Matching a target mean nearest-neighbour distance in Al2Ga2InAs5 (Cm) by varying the share of As replaced by P

The question here is at which share of As replaced by P the mean nearest-neighbour distance of Al2Ga2InAs5 (Cm) reaches 2.399 Å, within 0.003 Å. We answer it with MACE-MPA-0 calculations in MACE. The available settings for this search are 0, 20, 60, 80 and 100 %, so the answer has to be taken from these alone.

The first run, at 0 %, gives 2.493 Å. Since the value from the first run is too high and that run already used the end of the range, every remaining candidate lies on one side. The next candidate, 60 %, gives 2.419 Å. A straight line through the last two runs reaches the target at about 76 %. The nearest available setting is 80 %, which gives 2.406 Å. From a straight line through the latest two values, the target falls at roughly 91 %. Running the nearest setting, 100 %, gives 2.398 Å. This is within the tolerance, so 100 % is the answer, with a value of 2.398 Å.